**Density of RuGe (P2_13) as a function of strain along [110] under uniaxial stress**

Calculations with PBEsol in VASP 6.6.1 are used to locate the strain along [110] under uniaxial stress at which the density of RuGe (P2_13) equals 10.31 g/cm³ to within 0.01 g/cm³. Runs are available only at -3, -2, -1 and 0 %.

The first run, at 0 %, gives 10.24 g/cm³. The last result is too low. Given that stretching a crystal usually lowers its density, the search continues with -2 %. The result there is 10.31 g/cm³. The result matches the target of 10.31 g/cm³ within the tolerance, so the search stops after two runs.